# Adjustment of biaxial strain in the (001) plane to meet a minimum direct gap specification for CdF2 (fluorite)

The task is to locate the biaxial strain in the (001) plane at which CdF2 (fluorite) reaches a minimum direct gap of 3.152 eV, with a tolerance of 0.009 eV. Calculations were done with LDA in Elk. The crystal structures had been relaxed with r2SCAN before these calculations. Runs are available only at 0, +0.8, +1.6 and +2.4 %.

The first run, at +2.4 %, gives 3.131 eV. Run one was made at the end of the range and returned too low a value. That leaves settings on one side only. +0.8 % comes next and gives 3.215 eV. Between +0.8 % and +2.4 % the target is crossed. A run at +1.6 % gives 3.175 eV. Since the results for +1.6 % and +2.4 % enclose the target of 3.152 eV and both lie outside the tolerance, no available setting works. Of the two, +2.4 % is closer, giving 3.131 eV. A straight line between them meets the target near +2.02 %.